**Finding the strain along [111] under uniaxial stress that gives MnFe (CsCl type) the uniaxial stress we want**

We want to find the strain along [111] under uniaxial stress at which MnFe (CsCl type) has a uniaxial stress of 11.579 GPa, give or take 1.000 GPa. To get there, we run PBEsol in VASP 6.6.1. Keep in mind that the choices are -3, -1.5, +1.5 and +3 %. We can't do a run at any other setting.

At +1.5 %, the result is 5.889 GPa.

The value so far is too low, and we know that more stretching needs more tensile stress. That points us to +3 %, which gives 11.126 GPa. So we're within the tolerance, and that ends the search.